## Si3N4 (P6_3/m): maximum gap near the Fermi level against share of N replaced by O

We search for the share of N replaced by O that brings the maximum gap near the Fermi level of Si3N4 (P6_3/m) to 4.18 eV. The tolerance is 0.02 eV. All runs use PBEsol in Quantum ESPRESSO 7.5. The runs are limited to 0, 3.12, 6.25 and 12.5 %.

First run: at 12.5 %, the value is 3.73 eV.

The first run at an extreme setting gave a value that was too low. This leaves settings on one side only. We therefore try 6.25 %. The result is 3.87 eV.

That step helped, but not enough. We go on to 0 %. There the value is 4.17 eV.

This is within the tolerance of the target, 4.18 eV. The search ends here, after three runs.